We wanted to find the thickness of a film with (100) faces at which Cd3SeS2 (Imm2) had an electron affinity of 4.183 eV, give or take 0.030 eV. For that we ran r2SCAN in VASP 6.6.1. Only the settings 4.2, 6.3, 8.4 and 10.4 Å are admissible for the calculations.

The first run, at 4.2 Å, gave 3.699 eV. That first run, at the outermost setting, gave a value that was too low. Nothing lay past it, so we went the other way to 6.3 Å, and the result was 3.957 eV. We were moving the right way without getting there yet, so we pushed on to 8.4 Å and got 4.170 eV. That fell inside the tolerance, and we were done after three runs.